I go through 9 crystals of space group Pmn2_1 one by one, calculating the volume per atom with PW91 in SIESTA, until one is within 0.6 Å³ of 14.9 Å³. The mean atomic mass is already known for every candidate:

| candidate | mean atomic mass (u) |
|---|---|
| MgZnTe2 | 86.22 |
| YTi2CuO6 | 34.42 |
| HfTi3Si4 | 54.30 |
| CdHgS2 | 94.28 |
| ZrTiSi2 | 48.82 |
| TiPdSi2 | 52.61 |
| YTi2AgO6 | 38.85 |
| Pt2SiGe | 122.72 |
| YTi2AuO6 | 47.76 |

Among crystals of space group Pmn2_1, a higher mean atomic mass has mostly gone with a larger volume per atom in earlier results, so I let the mean atomic mass guide my choice.

I begin with MgZnTe2 and get 32.5 Å³.

The result is too high. Next is YTi2CuO6, with a mean atomic mass of 34.42 u, which is lower. It gives 11.4 Å³.

Taking the last two results as a straight line, the target lies at a mean atomic mass near 43.01 u, so I calculate YTi2AgO6 (38.85 u) next: 11.5 Å³.

Too low, so next a crystal with a higher mean atomic mass: TiPdSi2, at 52.61 u. It gives 14.8 Å³.

It matches 14.9 Å³ within the tolerance, so this is the crystal I wanted.